## Finding the pressure that gives BaSrTi2O6 (P4/mmm) the desired band gap

At which pressure does the band gap of BaSrTi2O6 (P4/mmm) come to 1.94 eV, within 0.01 eV? The question was answered with PBE calculations carried out in Quantum ESPRESSO 7.5. Runs are available at 0, 3, 6 and 12 GPa and at no other settings, which means the setting in question can only be one of these.

A first calculation at 6 GPa yields 1.88 eV. As the result is too low and the direction of change is not yet known, the next run is placed at 12 GPa, which yields 1.94 eV. This satisfies the tolerance, and the search is complete.